Which of the crystals that contain selenium has the wanted density

The search covers 11 crystals that contain selenium. The goal is a density of 7.05 g/cm³, within 0.20 g/cm³. Each candidate is calculated in turn with LDA in SIESTA 5.4.2.

The candidates and their known mean atomic mass are as follows:

```
candidate           mean atomic mass (u)
TaReSeS3 (P3m1)                    90.39
NbWMo2Se5S3 (Pm)                   79.97
Mo2Te3Se (Pm)                     108.95
HfSnSe3S (P3m1)                    94.36
GeBiSbSe4 (R3m)                   102.75
Ca2SeO (P4/mmm)                    43.78
Zn5Te4Se (Imm2)                    91.63
Pt2TeSe3 (P2/m)                   125.78
Mg3CdTe2SeS (Pmm2)                 68.94
GeSnSe2O2 (Cmmm)                   63.55
ZrWSeS3 (P3m1)                     75.04
```

For crystals that contain selenium, earlier results link mean atomic mass and density. A higher mean atomic mass usually comes with a higher density. The next candidate is chosen on this basis.

1. The first candidate is GeSnSe2O2. Its density comes out at 6.12 g/cm³.
2. The result lies below the target. Next is NbWMo2Se5S3, with a higher mean atomic mass of 79.97 u. It gives 6.96 g/cm³.

This meets the target. NbWMo2Se5S3 has 6.96 g/cm³, against 7.05 g/cm³.